Among 16 silicon vacancies in crystals that contain carbon, a crystal is sought whose defect formation energy is 5.38 eV, within 0.20 eV. Each candidate is calculated in turn with MACE-MPA-0, using MACE.

For each candidate, previous calculations provide the outward shift of the neighbours, as shown below.

| candidate | crystal structure | defect | mean outward shift of neighbours (Å) |
|---|---|---|---|
| NbSi2C3 | P3m1 | Si vacancy (site 2 of 2), cell of 23 atoms | 0.305 |
| Si4Ge11C | Pm | Si vacancy (site 1 of 4), cell of 31 atoms | -0.292 |
| SnGeSiC | P3m1 | Si vacancy (next to 1 C), cell of 31 atoms | 0.115 |
| Si4GeC | P3m1 | Si vacancy (site 3 of 4), cell of 23 atoms | 0.340 |
| Si3GeSnC3 | P3m1 | Si vacancy (next to 3 C), cell of 31 atoms | 0.054 |
| TaSi4C5 | P3m1 | Si vacancy (site 1 of 4), cell of 39 atoms | 0.238 |
| TaSiC2 | P3m1 | Si vacancy (site 1 of 2), +1.5% biaxial strain in the (0001) plane, cell of 31 atoms | 0.266 |
| Si4GeC3 | Amm2 | Si vacancy (next to 2 C), cell of 31 atoms | 0.099 |
| Nb10Si6C | P-31m | Si vacancy, cell of 33 atoms | -0.006 |
| Si3C | P3m1 | Si vacancy (site 5 of 6), −0.5% biaxial strain in the (0001) plane, cell of 31 atoms | -0.294 |
| Si5C3 | Cm | Si vacancy (next to 4 C), cell of 31 atoms | 0.342 |
| Si3Ge2C5 | R3m | Si vacancy (site 1 of 3), cell of 39 atoms | 0.091 |
| SiC | wurtzite | Si vacancy, cell of 47 atoms | 0.200 |
| Si4C | C2/m | Si vacancy (site 2 of 4), cell of 29 atoms | -0.401 |
| TiSiC2 | Cm | Si vacancy (site 4 of 5), cell of 39 atoms | 0.735 |
| V2Si3C5 | P3m1 | Si vacancy (site 2 of 3), cell of 39 atoms | 0.244 |

For silicon vacancies in crystals that contain carbon, previous results indicate that the defect formation energy is mostly higher where the outward shift of the neighbours is larger. Candidates are chosen accordingly.

First, the Si vacancy in Si3Ge2C5 is calculated, giving 4.44 eV. The result falls short of the target, so the search turns to a larger outward shift of the neighbours. With the Si vacancy in SiC, whose outward shift of the neighbours is 0.200 Å, the value is 5.34 eV. With the target at 5.38 eV, this result is close enough, and the search concludes with this crystal.